Among 16 crystals of space group Pbcn, which one reaches a volume per atom of 22.4 Å³, within 0.6 Å³? Calculations with r2SCAN in VASP go through them one at a time. The mean atomic mass of each candidate is already known and is listed below.

| candidate | mean atomic mass (u) |
|---|---|
| ZnF2 | 34.5 |
| Ga2O3 | 37.5 |
| CdCl2 | 61.1 |
| WO2 | 71.9 |
| HfO2 | 70.2 |
| La2O3 | 65.2 |
| W2C | 126.6 |
| TiSe2 | 68.6 |
| SnSe2 | 92.2 |
| SnO2 | 50.2 |
| SnS2 | 60.9 |
| VO2 | 27.6 |
| Sc2O3 | 27.6 |
| W2B | 126.2 |
| GeSe2 | 76.9 |
| MgH2 | 8.8 |

In earlier results for crystals of space group Pbcn, a larger volume per atom mostly came with a higher mean atomic mass, so the mean atomic mass serves as a guide.

First up is VO2, which gives 9.7 Å³. Too low, so the next pick has a higher mean atomic mass. That is SnSe2, at 92.2 u, and it comes out at 29.8 Å³. Joining the last two results with a straight line suggests a mean atomic mass near 68.4 u. Among those left, TiSe2 is nearest with 68.6 u. It comes out at 22.1 Å³. This crystal fits the target, and the search ends here.